For TiSi2C3 (I-4m2), the task is to find the biaxial strain in the (001) plane at which the band gap equals 0.798 eV to within 0.002 eV. The runs below are LDA calculations done in GPAW 26.7.0. The runs can only be made at the following settings: -2, -1, 0, +1 and +2 %.

The first run, at -2 %, gives 0.701 eV. The first run was made at an extreme setting, and the result was below the target. This leaves settings on one side only. We therefore try -1 % next and obtain 0.749 eV. From the last two runs, a linear estimate gives about 0.0 %. The run at 0 %, the nearest setting available, yields 0.787 eV. The direction is right and the step too small. The next run, at +1 %, gives 0.797 eV. With this result close enough to 0.798 eV, the search ends after four runs.

The table below lists all the runs described above, in the order in which they were carried out.

| strain (%) | band gap (eV) |
|---|---|
| -2 | 0.701 |
| -1 | 0.749 |
| 0 | 0.787 |
| 1 | 0.797 |